# Picking one of the crystals of space group R-3m by its elastic constant C11

Using PBEsol in the unnamed plane-wave code, the elastic constant C11 of 13 crystals of space group R-3m is calculated one at a time until one comes to 552.4 GPa, within 20.0 GPa. Earlier calculations give the volume per atom for every candidate, as follows:

| candidate | volume per atom (Å³) |
|---|---|
| CuAgSn | 18.8 |
| HfSi5N8 | 9.2 |
| ScInN2 | 11.8 |
| MgZn3C4N8 | 10.6 |
| MgHgO2 | 13.3 |
| K4PCl | 37.3 |
| Gd2C | 22.7 |
| ScAlN2 | 9.7 |
| ScGaN2 | 10.3 |
| In2SbP | 23.8 |
| GePb4Te5 | 31.8 |
| Ta2Al3Ni | 14.5 |
| Ti3AlN4 | 9.1 |

Among crystals of space group R-3m, a larger volume per atom has mostly gone with a lower elastic constant C11 in earlier results. That helped decide which candidate to try. The first calculation, for In2SbP, gave 98.2 GPa. The value is too low, so the next choice was HfSi5N8, whose volume per atom is smaller at 9.2 Å³. It came out at 556.0 GPa. That matches the target of 552.4 GPa within the tolerance, so this is the crystal I was looking for. It took two runs to find it.